# Search over strain along [0001] under uniaxial stress for a target density of AuPt (WC type)

The question addressed is at which strain along [0001] under uniaxial stress the density of AuPt (WC type) reaches 20.170 g/cm³, within 0.006 g/cm³. This is answered by EAM calculations in LAMMPS 22 Jul 2025. The runs are limited to -1, -0.5, 0, +0.5 and +1 %, and no other settings can be calculated.

A first run was made at 0 %, giving 20.232 g/cm³. With the value so far being too high, the search is moved towards +0.5 %, because stretching a crystal usually lowers its density. This run gives 20.202 g/cm³. The linear estimate based on the last two runs is about +1.03 %. Since +1 % is the nearest available setting, it was chosen, giving 20.171 g/cm³. The tolerance is met, so the search is ended here.

For reference, the runs are tabulated below in the sequence in which they were performed.

| strain (%) | density (g/cm³) |
|---|---|
| 0 | 20.232 |
| 0.5 | 20.202 |
| 1 | 20.171 |